**Finding the biaxial strain in the (0001) plane that gives ZnCdO2 (P3m1) the wanted density**

The goal is to find the biaxial strain in the (0001) plane at which the density for ZnCdO2 (P3m1) comes to 5.98 g/cm³, within 0.01 g/cm³. I ran SevenNet-0+D3(BJ) calculations in SevenNet at several settings. Only 0, +1.5, +3 and +4.5 % are available as settings for the runs, so intermediate values can't be checked directly.

I started at +4.5 % and got 5.88 g/cm³. As the value is too low and stretching a crystal usually lowers its density, the search shifts to +1.5 %. That run gave 6.01 g/cm³. The results at +1.5 % and +4.5 % bracket the target. Running at +3 %, between the two, gives 5.94 g/cm³. No setting hits the target here. +1.5 % and +3 % are neighbours, and 5.98 g/cm³ lies between their results, but neither lands within the tolerance. The closest is +1.5 %, with 6.01 g/cm³. A straight line between the two results reaches 5.98 g/cm³ at about +2.1 %.